Which of 10 crystals of space group Cm has a shear modulus of 12 GPa, within 1 GPa? The shear modulus is calculated with MACE-MPA-0+D3(BJ) in MACE for one candidate at a time. For each candidate, the mean nearest-neighbour distance is known from earlier calculations and is given below.

<table>
<tr><th>candidate</th><th>mean nearest-neighbour distance (Å)</th></tr>
<tr><td>HfPtSnS6</td><td>2.467</td></tr>
<tr><td>Zn3Al2GaTl3O12</td><td>1.974</td></tr>
<tr><td>ZrSn2Se3S3</td><td>2.606</td></tr>
<tr><td>Ga3In3AsP5</td><td>2.419</td></tr>
<tr><td>HgCdTe2</td><td>2.833</td></tr>
<tr><td>W3MoSe2S6</td><td>2.426</td></tr>
<tr><td>Ga5AsP4</td><td>2.367</td></tr>
<tr><td>GaB3PN3</td><td>1.547</td></tr>
<tr><td>GaInAsN</td><td>2.138</td></tr>
<tr><td>Ga6AsP5</td><td>2.363</td></tr>
</table>

Within crystals of space group Cm, earlier results link a larger mean nearest-neighbour distance to a smaller value of shear modulus in most cases. The candidates are chosen accordingly.

For Ga6AsP5, the first candidate, the calculation gives 41 GPa. This result is too high, so the next candidate has a larger mean nearest-neighbour distance: HgCdTe2, with 2.833 Å. It gives 12 GPa. The crystal therefore meets the requirement, and no further candidate is examined.